The goal is the pressure that brings the lattice parameter a of CaSbCN (R3m) to 4.117 Å, within 0.006 Å. We calculate with MACE-MPA-0 in MACE 0.3.16. The data set contains runs at 0, 0.5, 1 and 1.5 GPa only.

The search begins at 0 GPa, which gives 4.132 Å. Because the value is too high and pressure usually shortens the lattice parameters, the search chooses 1 GPa next. That run returns 4.071 Å. With the target between the values at 0 GPa and 1 GPa, we try 0.5 GPa next. It gives 4.100 Å. The search ends without a match. The target of 4.117 Å lies between the results for the neighbouring settings 0 GPa and 0.5 GPa, yet both miss the tolerance. Of the two, 0 GPa comes closest with 4.132 Å. Linear interpolation puts the target at roughly 0.23 GPa.